Tuning the minimum direct gap of SiGe (zinc blende) by thickness of a hydrogen-capped film with (110) faces

At what thickness of a hydrogen-capped film with (110) faces does SiGe (zinc blende) have a minimum direct gap of 1.404 eV, within 0.050 eV? PBE runs in CP2K 2026.2 are used to find out. Runs are possible only at 4, 5.9, 7.9 and 9.9 Å.

A first calculation at 9.9 Å returns 1.235 eV.

Run one took an extreme setting and fell short. Settings on one side are all that is left. Trying 7.9 Å gives 1.389 eV.

Close enough to 1.404 eV. The search stops after two runs.